### Finding the strain along [001] under uniaxial stress that gives Sc2InN3 (C2/m) a chosen density

Let me now determine at which strain along [001] under uniaxial stress the density of Sc2InN3 (C2/m) equals 5.654 g/cm³ to within 0.005 g/cm³. I calculate it with PET-OMat-S, running UPET. For this question I work with the settings -1.5, -0.75, 0, +0.75 and +1.5 % only, because those are the ones at which a run can be done.

My first calculation is at 0 %. It gives 5.675 g/cm³. So far the result is too high, and I know that stretching a crystal usually lowers its density. That points me to +0.75 %. It gives 5.651 g/cm³. That meets the target: at +0.75 % the value is 5.651 g/cm³, and it took two runs. Interpolated between the runs, the setting for exactly 5.654 g/cm³ comes to about +0.656 %.